We search 9 crystals that contain zinc for one with a minimum direct gap of 2.329 eV to within 0.070 eV, computing each candidate in turn with r2SCAN in the unnamed code.

The following table gives the known mean atomic mass of every candidate.

```
candidate         mean atomic mass (u)
Zn2SiGeP4 (I-4)                  44.42
ZnCdSi2As4 (I-4)                 66.71
ZnBeSe2 (Pmn2_1)                 58.08
ZnH4SeN2 (P2_1)                  22.05
Mg2ZnCdO4 (Cm)                   36.30
CaZnSi2O6 (C2/c)                 25.76
CaZnO2 (P-4m2)                   34.36
Mg3ZnSe4 (Cmmm)                  56.77
ZnHgS2 (P3m1)                    82.52
```

Among crystals that contain zinc, previous calculations indicate that those with a higher mean atomic mass tend to have a smaller minimum direct gap. The search uses this trend.

First, Mg3ZnSe4 is calculated, yielding 1.192 eV. The result falls short of the target. We turn to Mg2ZnCdO4, whose mean atomic mass is lower at 36.30 u, and obtain 1.684 eV. To raise the result, the search moves to a lower mean atomic mass with CaZnSi2O6 (25.76 u), which gives 5.069 eV. From a straight line through the latest two points, the target corresponds to a mean atomic mass of about 34.29 u. We calculate CaZnO2 (34.36 u), the closest match, and obtain 2.416 eV. Outcome of the search: no match. The guiding rule and the data so far call for a mean atomic mass between 34.36 u and 36.30 u. No untried candidate lies in this window. Across four runs, the closest value, 2.416 eV, was obtained for CaZnO2.